### HgMo4Pb (C2/m): adjusting pressure to reach a required density

The task is to find the pressure at which HgMo4Pb (C2/m) has a density of 13.328 g/cm³, to within 0.040 g/cm³. Calculations with vdW-DF-C09, run in SIESTA 5.4.2, are used for this. Only the settings 0, 3, 6 and 12 GPa can be computed.

A first calculation at 0 GPa gives 12.631 g/cm³.

The current value is too low, and pressure raises the density. Accordingly, 3 GPa is chosen next. It gives 12.828 g/cm³.

A straight line through the last two runs reaches the target at about 10.6 GPa. The nearest available setting is 12 GPa, which gives 13.344 g/cm³.

The result lies within the tolerance of the target value, and the search stops after three runs.